Goal: find the biaxial strain in the (001) plane that gives Ga2Au (antifluorite) a volume per atom of 19.75 Å³, to within 0.02 Å³. Each run is a vdW-DF-C09 calculation in SIESTA 5.4.2. The available settings are -1.5, 0, +1.5 and +3 %. No other settings can be run.

At 0 %, the first run gives 19.47 Å³. The current value is too low, and stretching a crystal usually gives it more volume. We therefore try +1.5 % and get 19.62 Å³. A straight line through the last two points gives about +2.8 %. The nearest available setting is +3 %. It yields 19.75 Å³. That matches 19.75 Å³ within the tolerance, and the search is done.